We search 11 crystals that contain oxygen for one with a Fermi velocity of 5.0 ×10⁵ m/s within 0.2 ×10⁵ m/s, calculating Fermi velocity with LDA in GPAW for one candidate at a time. All structures had been relaxed with PBEsol prior to these calculations.

The following table lists the known mean atomic mass of each candidate.

```
candidate        mean atomic mass (u)
NaCdO2 (R-3m)                      42
NaPbO2 (P4/mmm)                    66
MgFeO2 (P4/mmm)                    28
Ni2SeO (R-3m)                      53
CoO (rock salt)                    37
CdHgO2 (P4/mmm)                    86
CdFeO2 (P4/mmm)                    50
LiNiO2 (R-3m)                      24
AgO (P4_2/mmc)                     62
NaCaO2 (P4/mmm)                    24
CdAgO2 (R-3m)                      63
```

The selection is guided by earlier results for crystals that contain oxygen: in these, mean atomic mass and Fermi velocity mostly increase together.

Starting with NaPbO2, the Fermi velocity is 7.6 ×10⁵ m/s. Since the result is too high, the next candidate has a lower mean atomic mass. CoO, with 37 u, gives 1.6 ×10⁵ m/s. From a linear fit to the last two results, the target corresponds to a mean atomic mass near 53 u. Ni2SeO, at 53 u, is calculated next: 3.1 ×10⁵ m/s. The value falls short of the target. CdAgO2, whose mean atomic mass is higher at 63 u, is calculated next. It gives 3.7 ×10⁵ m/s. The search concludes with a negative result. From the values obtained and the guiding rule, the mean atomic mass of the sought crystal is bounded by 63 u and 66 u. No untried candidate falls between these bounds. The closest result, 3.7 ×10⁵ m/s, was obtained for CdAgO2, after four runs in total.